### Selection from crystals that contain aluminium by Young's modulus

Among 13 crystals that contain aluminium, one with a Young's modulus of 169.96 GPa, within 8.00 GPa, was sought. Each candidate was calculated in turn with PBEsol in Quantum ESPRESSO. The table below lists the formation energy of each candidate, taken from earlier calculations.

| candidate | structure | formation energy (eV/atom) |
|---|---|---|
| ZrAl3 | Cu3Au type | -0.4875 |
| YAlGa2N4 | P-42m | -0.9081 |
| LiAl2Ir | Heusler | -0.7110 |
| Al3In2As3P2 | R3m | -0.3511 |
| AlInS3 | P6_3/mmc | -0.7734 |
| ScAlB2N4 | Pm | -1.1024 |
| Al4Sb3P | P-43m | -0.1893 |
| Al5As4P | R3m | -0.4602 |
| AlCuIr2 | P4/mmm | -0.3538 |
| LaAlO3 | R-3c | -3.4164 |
| Al3PN2 | I-4m2 | -0.9522 |
| Sc2Al3InN6 | P-3m1 | -1.2736 |
| AlCuIr | half-Heusler | 0.0550 |

Earlier results for crystals that contain aluminium showed that those with a higher formation energy mostly had a lower Young's modulus. This guided the choice of candidates.

First, Al5As4P was calculated: 103.65 GPa. Being too low, the result pointed to a lower formation energy. ScAlB2N4 (-1.1024 eV/atom) was calculated next and gave 265.02 GPa. Drawing a straight line through the last two results gave a formation energy of about -0.7241 eV/atom. LiAl2Ir, at -0.7110 eV/atom, was closest among those left and gave 175.16 GPa. This crystal met the target within the tolerance, so the search ended here.